This search looked for the pressure at which AgW (CsCl type) had a lattice parameter a of 3.1598 Å, within 0.0030 Å. All runs used MACE-MPA-0 in MACE 0.3.16. The available settings were 0, 3, 6, 9 and 12 GPa, and no runs were made at other values.

A first run was made at 0 GPa. It gave 3.2221 Å.

The result was too high, and it is known that pressure usually shortens the lattice parameters. The search therefore moved to 3 GPa, which gave 3.2043 Å.

That moved toward the target without reaching it, and we continued to 6 GPa, which gave 3.1880 Å.

From the last two runs, a linear estimate placed the target near 11.2 GPa. We used the closest available setting, 12 GPa, and obtained 3.1589 Å.

The value fell within the tolerance around the target of 3.1598 Å, which ended the search.